# Tuning the mean nearest-neighbour distance of LiSb3O8 (P2_1/c) by pressure

Using VASP 6.6.1 and PBEsol, a series of runs was performed on LiSb3O8 (P2_1/c) to locate the pressure at which its mean nearest-neighbour distance equals 1.977 Å within 0.001 Å. Runs can be carried out at 0, 3, 6 and 9 GPa and at no other settings.

The value obtained at 0 GPa, the starting point, is 1.984 Å. The result up to this point is too high. Given that pressure usually brings the atoms closer together, the setting 3 GPa is taken next, and it gives 1.977 Å. This agrees with the target of 1.977 Å within the tolerance, and the search ends after two runs.